**Tuning the density of ZrTi2N3 (P-3m1) through the biaxial strain in the (0001) plane**

Which biaxial strain in the (0001) plane brings the density of ZrTi2N3 (P-3m1) to 6.02 g/cm³, give or take 0.02 g/cm³? The answer comes from PBEsol calculations in VASP 6.6.1. The data set covers -3, -1.5, 0, +1.5 and +3 % and no intermediate settings.

First, at 0 %: 6.25 g/cm³. The value so far is too high. Since stretching a crystal usually lowers its density, the next run uses +3 %, which gives 6.03 g/cm³. This meets the target: at +3 % the value is 6.03 g/cm³, close enough to 6.02 g/cm³, after two runs in all.